# Tuning InSb (Pmna) to a wanted density by varying the strain along [001] under uniaxial stress

We want the strain along [001] under uniaxial stress at which InSb (Pmna) has a density of 6.992 g/cm³, give or take 0.005 g/cm³. The runs below use PET-MAD-S 1.6 in UPET. Only the following settings are available for the runs: -3, -1.5, 0, +1.5 and +3 %.

At 0 % the result is 7.043 g/cm³. The value so far is too high. Since stretching a crystal usually lowers its density, the next setting to try is +1.5 %, and that gives 7.003 g/cm³.

Moving on in the same direction, to +3 %, gives 6.976 g/cm³. This is a case where the available settings are simply too coarse. The results for the neighbours +1.5 % and +3 % bracket 6.992 g/cm³, but neither is within tolerance. The nearest is +1.5 %, at 7.003 g/cm³. A straight-line interpolation between the two suggests about +2.1 %.